This search goes through 11 crystals that contain tungsten to find one with a volume per atom of 18.63 Å³ within 0.30 Å³. Candidates are calculated one by one using PBE+D3(BJ) in VASP.

For every candidate, the mean atomic mass is known beforehand and listed here.

```
candidate  structure  mean atomic mass (u)
WSi2          I4/mmm                    80
TiW3Se4S4      P-6m2                    87
ReWSe2S2        P3m1                    99
WMo3S8            Cm                    61
TaWTe2S2       P-6m2                   114
W2Mo2TeS7       P3m1                    76
WMoTe2S2          Cm                   100
HfWO4          P-6m2                    71
NbWS4           Pmmn                    67
TaWSe2S2       P-6m2                    98
ReWSe4         P-6m2                   114
```

Earlier results for crystals that contain tungsten show that those with a higher mean atomic mass mostly have a larger volume per atom. We use this to guide the choice.

For ReWSe4, the first crystal we try, the result is 19.55 Å³. Since the result is too high, the next candidate should have a lower mean atomic mass. We take WMoTe2S2 (100 u) and get 20.48 Å³. The result for WMoTe2S2 breaks the rule of thumb, a reminder that the mean atomic mass is not the only factor. The search continues. Since the result is too high, the next candidate should have a lower mean atomic mass. We take TiW3Se4S4 (87 u) and get 18.75 Å³. With this result, the crystal we were after has been found.